# Finding the right strain along [100] under uniaxial stress for a target density in TiSnPb2O6 (I4mm)

Using SevenNet-l3i5 in SevenNet, I looked for the strain along [100] under uniaxial stress at which the density of TiSnPb2O6 (I4mm) equals 8.42 g/cm³ to within 0.01 g/cm³. I could only run the calculations at -2, -1, 0, +1 and +2 %, so the answer has to come from those settings.

At +2 %, the result is 8.27 g/cm³. So far the value was too low. It is well established that stretching a crystal usually lowers its density, so the next setting to try was 0 %, and it gave 8.35 g/cm³. The linear estimate from the last two runs is about -1.8 %. The nearest setting I can use is -2 %, which gives 8.42 g/cm³. This is within the tolerance, so the search is over.